# Screening films with (11-20) faces by surface energy

Which of 10 films with (11-20) faces has a surface energy of 1.33 J/m², within 0.05 J/m²? To answer this, we calculated the surface energy of the candidates one at a time, with PET-MAD-S 1.6 in UPET. Earlier calculations have already given the mean nearest-neighbour distance for every candidate, and these values are collected in the following table.

```
candidate         crystal structure    film  mean nearest-neighbour distance (Å)
GaSe(11-20)               NiAs type   5.7 Å                               2.6692
InCuO2(11-20)                   R3m   7.0 Å                               1.9498
MgZn2Te3(11-20)                P3m1   4.4 Å                               2.5994
SnPbTeSe(11-20)                 R3m   4.5 Å                               2.8327
MgCdTeS(11-20)                 P3m1   8.6 Å                               2.5135
Hg2TeSe(11-20)                  R3m  11.2 Å                               2.6861
ScInN2(11-20)                  R-3m   8.2 Å                               2.1687
MgZnO2(11-20)                  P3m1   9.8 Å                               1.9244
Cs4CuRhC4(11-20)              P-3m1  11.2 Å                               2.1328
Zn5Te3Se2(11-20)                R3m   4.3 Å                               2.4757
```

Among films with (11-20) faces, a larger mean nearest-neighbour distance has generally gone together with a lower surface energy in earlier results, so the search was steered accordingly. We began with Cs4CuRhC4(11-20) and obtained a surface energy of 0.24 J/m². The result was too low. We therefore chose a candidate with a smaller mean nearest-neighbour distance, MgZnO2(11-20) with 1.9244 Å, and obtained 1.35 J/m². With this result the sought crystal had been found, and no further candidates were examined.